Which of 17 crystals of four elements has an effective electron mass of 0.66 mₑ, within 0.02 mₑ? The effective electron mass is calculated with PBE in VASP, one candidate at a time. Values of the band gap are available for all candidates from earlier calculations. They are set out in the following table.

| candidate | band gap (eV) |
|---|---|
| HfSi2SnO8 (P2) | 3.298 |
| Al5GaSb2As4 (Pmm2) | 1.001 |
| Mg3Zn3Cd2O8 (P3m1) | 0.672 |
| Al3GaB2P6 (Cm) | 0.708 |
| La2AlGaO6 (C2/m) | 3.935 |
| Zn4PTe2Br (Pmm2) | 0.811 |
| Cs2SnPbI6 (P4/mmm) | 0.867 |
| Ba3ZrHf2O9 (Cmmm) | 3.361 |
| Cd6Te3Se2S (Cm) | 0.302 |
| K4PdPtF12 (R-3m) | 1.615 |
| Mg2Zn2TeSe3 (Cm) | 1.398 |
| YTl2AuCl6 (Fm-3m) | 2.058 |
| Cs2InAuBr6 (Pmn2_1) | 0.568 |
| Al6Cd4SO12 (I-43m) | 2.709 |
| Y2GaInO6 (P-6m2) | 2.170 |
| GaB2PN2 (P3m1) | 0.784 |
| Zn2GeP2I2 (C2) | 0.826 |

Among crystals of four elements, those with a larger band gap have mostly been found to have a larger effective electron mass as well. The choice is guided accordingly. The first crystal calculated is Ba3ZrHf2O9, with an effective electron mass of 0.50 mₑ. The value falls short of the target. Next, La2AlGaO6 is chosen for its larger band gap (3.935 eV), and 0.66 mₑ is obtained. This is the crystal that was sought, and the search ends after two runs.